Our aim was to locate the share of C replaced by Ge at which SiC (wurtzite) has a volume per atom of 16.5 Å³, allowing a deviation of 0.5 Å³, and we did this through a series of PET-MAD-S 1.6 calculations in UPET. Only the settings 0, 33.3, 66.7, 83.3 and 100 % were available for runs, and no values between them have been computed.

The first run, at 83.3 %, gave 19.0 Å³. That was higher than wanted, but one run could not show which way to go, so we probed at 66.7 % as well and found 16.7 Å³. The result matches the target of 16.5 Å³ within the tolerance, and with two runs made the search was finished.